# Which pressure brings NbRuN2 (P-6) to the set lattice parameter a

The question is at which pressure the lattice parameter a of NbRuN2 (P-6) comes to 5.163 Å, within 0.002 Å. It is settled by PET-OMat-S calculations run in UPET. Calculations are available at 0, 1.5, 3, 4.5 and 6 GPa and at no other settings.

At 0 GPa the result is 5.197 Å. Pressure usually shortens the lattice parameters. With the current value too high, that points to 1.5 GPa, which gives 5.188 Å.

A linear estimate from the last two runs points to about 5.7 GPa. The closest available setting, 6 GPa, gives 5.163 Å. Close enough to 5.163 Å, and the search stops here.